Which of 9 crystals of space group P3m1 has a density of 3.2 g/cm³, within 0.3 g/cm³? I calculate the density with LAK in VASP, one candidate at a time.

I do not need to calculate the mean atomic mass. It is known for all candidates and listed here.

```json
[
  {"candidate": "Zr2HfPb3O9", "mean atomic mass (u)": 75.10},
  {"candidate": "Al2InAs3", "mean atomic mass (u)": 65.59},
  {"candidate": "Ta4PtSnC4", "mean atomic mass (u)": 108.56},
  {"candidate": "AlBN2", "mean atomic mass (u)": 16.45},
  {"candidate": "Al2InN3", "mean atomic mass (u)": 35.13},
  {"candidate": "Si4GeSn", "mean atomic mass (u)": 50.61},
  {"candidate": "Al2InP3", "mean atomic mass (u)": 43.62},
  {"candidate": "AlGaInAs3", "mean atomic mass (u)": 72.72},
  {"candidate": "HfMo2CN2", "mean atomic mass (u)": 68.40}
]
```

Within crystals of space group P3m1, the earlier data show that a higher mean atomic mass usually means a higher density. This guides which crystal I look at next.

My first calculation is for Ta4PtSnC4, and it gives 11.1 g/cm³. That is too high, so I turn to a crystal with a lower mean atomic mass: Al2InP3, whose mean atomic mass is 43.62 u. It gives 3.2 g/cm³. This crystal meets the requirement, so no further candidates need to be checked.